Take 15 crystals that contain niobium. We look for a minimum direct gap of 0.81 eV, with a tolerance of 0.10 eV. We calculate one crystal after another with r2SCAN in the unnamed plane-wave code.

First, the known values. Earlier calculations give each candidate's mean nearest-neighbour distance, as listed here.

| candidate | mean nearest-neighbour distance (Å) |
|---|---|
| Lu3NbO7 (Pnma) | 2.07 |
| LiNbO3 (P4mm) | 1.92 |
| Ta2NbVO10 (Pmm2) | 1.88 |
| RbKNb2O6 (P4/mmm) | 2.17 |
| NbInO4 (P-4m2) | 2.02 |
| YNbO4 (Cmmm) | 2.02 |
| Nb2ZnCdO7 (Imma) | 2.02 |
| TaNb2N3 (Cm) | 2.21 |
| LiLaNb2O7 (I-4m2) | 2.01 |
| NbInPb2O6 (Amm2) | 2.03 |
| Ba2YNbO6 (P4/mmm) | 2.22 |
| Li2Nb2PbO7 (I4/mmm) | 2.04 |
| NbGaBr6 (R-3) | 2.60 |
| LiNbO3 (R-3c) | 1.97 |
| Ba2NbInO6 (P4/mmm) | 2.18 |

For crystals that contain niobium, a larger mean nearest-neighbour distance mostly goes with a smaller minimum direct gap. That is what earlier results show. So it guides which candidate we pick.

1. The search begins with LiLaNb2O7. Its minimum direct gap is 2.31 eV.
2. That is too high. So we want a crystal whose mean nearest-neighbour distance is larger. We take Ba2YNbO6, with a mean nearest-neighbour distance of 2.22 Å. It gives 0.52 eV.
3. Fit a line through the two latest results. It suggests a mean nearest-neighbour distance of roughly 2.19 Å. Among the rest, Ba2NbInO6 is closest with 2.18 Å. That gives 1.81 eV.
4. The value is above the target. Next comes a crystal with a larger mean nearest-neighbour distance: TaNb2N3, at 2.21 Å. Its result is 0.85 eV.

So TaNb2N3 is the answer. Its value of 0.85 eV lies within the tolerance.